Matching a prescribed elastic constant C44 within crystals with the half-Heusler structure

Among 10 crystals with the half-Heusler structure, one with an elastic constant C44 of 10.2 GPa within 1.0 GPa is sought. Candidates are calculated one after another using SevenNet-l3i5 in SevenNet 0.13.0. The mean nearest-neighbour distance of every candidate is known from earlier calculations and is given in the following table.

| candidate | mean nearest-neighbour distance (Å) |
|---|---|
| CoPtSi | 2.39 |
| CaMgGe | 2.94 |
| BaMgGe | 3.18 |
| VNiAs | 2.44 |
| ScPtSb | 2.77 |
| AlGaAu | 2.65 |
| TiCoSi | 2.40 |
| TiNiSi | 2.41 |
| SrMgGe | 3.06 |
| NaLiS | 2.68 |

For crystals with the half-Heusler structure, previous results show a lower elastic constant C44 in most cases where the mean nearest-neighbour distance is larger. This relation directs the search.

1. For the first candidate, ScPtSb, the calculation gives 36.2 GPa.
2. As the result exceeds the target, the next candidate has a larger mean nearest-neighbour distance. This is BaMgGe, at 3.18 Å, which gives 7.2 GPa.
3. A linear estimate from the last two results puts the target near a mean nearest-neighbour distance of 3.14 Å. The nearest remaining candidate is SrMgGe, at 3.06 Å, which yields 10.1 GPa.

With its result inside the tolerance, this crystal is the one sought, and no further candidates are examined.